Which of 14 crystals that contain sulfur reaches a minimum direct gap of 1.285 eV, within 0.100 eV? We compute candidates one by one using rVV10 in the unnamed code. The volumes per atom of the candidates come from earlier calculations and are listed below.

\begin{tabular}{lrr}
\hline
candidate & structure & volume per atom (Å³) \\
\hline
CrMoS4 & P-6m2 & 17.645 \\
Sn3SeS5 & R3 & 24.184 \\
PtSO & P3m1 & 14.814 \\
MoSeS & Pnma & 20.076 \\
InSbS & C2/m & 30.240 \\
SnPS3 & Pc & 23.686 \\
H4CSN2 & Pmc2\_1 & 10.677 \\
TiPtSe2S2 & P2/m & 21.351 \\
HgGeS & P3m1 & 26.464 \\
WS2 & P6\_3/mmc & 18.599 \\
Ge4TeSeSO & Pm & 23.994 \\
H4CSN2 & P2\_1/c & 11.641 \\
ScGeSbS4 & R3m & 23.021 \\
Sn3Pb3Te3SeS2 & Cm & 31.075 \\
\hline
\end{tabular}

Earlier results for crystals that contain sulfur show that those with a larger volume per atom mostly have a smaller minimum direct gap. This guides the choice of candidates.

1. We begin the search at Ge4TeSeSO, which yields 0.492 eV.
2. We need a higher value and turn to MoSeS, with a smaller volume per atom of 20.076 Å³. It returns 1.249 eV.

The result meets the target of 1.285 eV, so this crystal is the answer.